## Solution sheet: biaxial strain in the (001) plane and the mean nearest-neighbour distance of SnO (P4/nmm)

At which biaxial strain in the (001) plane does the mean nearest-neighbour distance of SnO (P4/nmm) reach 2.246 Å, within 0.002 Å? Calculations with rev-vdW-DF2 in VASP 6.6.1 answer this. We can run the calculation at -1.2, 0, +1.2 and +2.4 % only.

We begin at -1.2 % and get 2.234 Å.

The current value is too low. Physics tells us that stretching a crystal usually moves its atoms apart. This points to 0 %, which gives 2.246 Å. This is within the tolerance of the target value. We stop here after two runs.